**Adjusting the biaxial strain in the (100) plane to reach a set volume per atom in AlInP2 (P-4m2)**

The aim was to find the biaxial strain in the (100) plane for which AlInP2 (P-4m2) has a volume per atom of 24.11 Å³, to a tolerance of 0.05 Å³. Calculations were carried out with GFN1-xTB in tblite 0.8.0. Runs are available at 0, +0.8, +1.6 and +2.4 % and at no other settings.

An initial calculation at 0 % returned 23.75 Å³. The current result was too low, and given that stretching a crystal usually gives it more volume, the appropriate next setting was +1.6 %. This run returned 24.22 Å³.

As the target lies between the values at 0 % and +1.6 %, a calculation at +0.8 % followed. This gave 23.98 Å³. No setting met the tolerance. The target of 24.11 Å³ lies between the results for +0.8 % and +1.6 %, which are neighbouring settings, but neither result is close enough. The nearer of the two is +1.6 %, with 24.22 Å³, and linear interpolation between them places the target at about +1.23 %.

A complete record of these runs, given in the order in which they were performed, appears in the table below.

| strain (%) | volume per atom (Å³) |
|---|---|
| 0 | 23.75 |
| 1.6 | 24.22 |
| 0.8 | 23.98 |